For AlGaIn4N6 (P3), the shear strain between [11-20] and [1-100] was sought at which the band gap equalled 0.766 eV to within 0.006 eV. The band gap was calculated with r2SCAN using VASP. The calculations were restricted to 0, +1.5, +3 and +4.5 %, and no other settings were available.

At 0 %, the initial calculation yielded 0.799 eV. Because the opening run sat at an extreme of the range and its result exceeded the target, the search continued from the one side left open. Setting +1.5 % was tried next and yielded 0.764 eV. The value was within the tolerance, so the search concluded after two runs. Interpolation between the runs indicated that exactly 0.766 eV would be reached at about +1.41 %.